The aim of this experiment is to find the biaxial strain in the (001) plane at which Na3AgO (Pm-3m) has a mean nearest-neighbour distance of 2.4856 Å, with a tolerance of 0.0030 Å. The runs use PBEsol in Quantum ESPRESSO. We can perform runs at -2.4, -1.6, -0.8 and 0 %, but at no other settings.

A first calculation at -1.6 % returns 2.4637 Å.

So far the result is too low. It is known that stretching a crystal usually moves its atoms apart. The search therefore continues with -0.8 %, and the calculation returns 2.4779 Å.

Assuming a straight-line dependence through the last two runs, the target would be met at about -0.37 %. At 0 %, the nearest available setting, the result is 2.4922 Å.

The search ends without a match. Between -0.8 % and 0 % there is no further setting, and the target of 2.4856 Å lies between their results. Neither is close enough. The nearer result belongs to 0 %, namely 2.4922 Å. Interpolating linearly, the target would be reached at about -0.37 %.